**Adjusting thickness of a film with (10-10) faces to reach a set mean nearest-neighbour distance for AlP (wurtzite)**

The aim is to find the thickness of a film with (10-10) faces at which the mean nearest-neighbour distance of AlP (wurtzite) comes to 2.3270 Å, within 0.0020 Å, using LDA calculations in SIESTA 5.4.2. Calculations can be carried out only at the following settings: 6.7, 10, 13.4 and 16.7 Å.

At 16.7 Å, the first run gives 2.3331 Å. With the first run at the end of the available range and its result too high, all remaining candidates lie on one side. 13.4 Å is tried next and gives 2.3270 Å. This is within the tolerance of the target, and the search ends.